For Ge3SnO8 (Pmmm), the biaxial strain in the (001) plane is sought at which the volume per atom equals 9.6 Å³ within 0.1 Å³. The search uses rigid-ion Morse as implemented in LAMMPS. The available runs are restricted to -3, -1.5, 0, +1.5 and +3 %.

Run one is made at 0 % and gives 10.0 Å³. It is known that stretching a crystal usually gives it more volume. With the present value too high, the search therefore moves to −3 %, which returns 9.6 Å³. With this the target of 9.6 Å³ is met to within tolerance, and no further runs are needed.